**Which biaxial strain in the (110) plane brings the strain normal to the plane of MnAlCo2 (Heusler) to a set value?**

The task is to find the biaxial strain in the (110) plane at which MnAlCo2 (Heusler) has a strain normal to the plane of 1.0 %, within 0.1 %. Calculations with PBEsol in VASP provide the answer. Only the settings -1.6, -0.8, +0.8 and +1.6 % are available for runs.

Run one uses +0.8 % and returns -0.5 %. The current value is too low. From physics we know that a crystal that is stretched in a plane usually gets thinner across it, so -1.6 % is the sensible next choice. It yields 1.0 %. The value is within the tolerance, and the search ends after two runs.